This entry determines the biaxial strain in the (110) plane at which SrCaCo2O4 (I4/mmm) attains a volume per atom of 12.475 Å³, within a tolerance of 0.020 Å³. The calculations use PBE and were run in VASP 6.6.1. Only the settings -0.75, 0, +0.75 and +1.5 % are accessible to calculation.

A first calculation at 0 % yields 12.583 Å³.

The value obtained so far is too high. Since stretching a crystal usually gives it more volume, the next run is made at -0.75 %, which gives 12.470 Å³.

The result is thus close enough to the target, and the search is complete after two runs.